Calculations with LDA in CP2K are used to find the biaxial strain in the (10-10) plane at which the volume per atom of ScAlO3 (R32) equals 9.604 Å³ to within 0.020 Å³. Within this work, runs are possible at -1.5, -0.75, 0, +0.75 and +1.5 % and at no other settings.

With 0 % as the first setting, the result is 9.766 Å³. It is known that stretching a crystal usually gives it more volume. With the present value too high, the next run therefore uses -1.5 %, which yields 9.591 Å³.

Here the tolerance is met, and the search stops after two runs in total. Between the runs, interpolation places exactly 9.604 Å³ at about -1.389 %.